### Step by step: reaching a chosen minimum direct gap in Sr2ZrSnO6 (I4/m) by changing the biaxial strain in the (001) plane

Using r2SCAN in VASP, we calculate the minimum direct gap of Sr2ZrSnO6 (I4/m) at several settings of the biaxial strain in the (001) plane, looking for the one that gives 4.59 eV within 0.01 eV. Runs are available at 0, +0.75, +1.5 and +2.25 % and at no other settings.

Our starting point is +1.5 %, which gives 4.66 eV. That is too high. With one run we cannot yet tell which way to go, so we try 0 % next and get 4.80 eV. Drawing a straight line through the last two results, we expect the target near +2.25 %. We run at +2.25 %, the closest setting we can use, and get 4.59 eV. This is within the tolerance of the target, so the search ends here after three runs.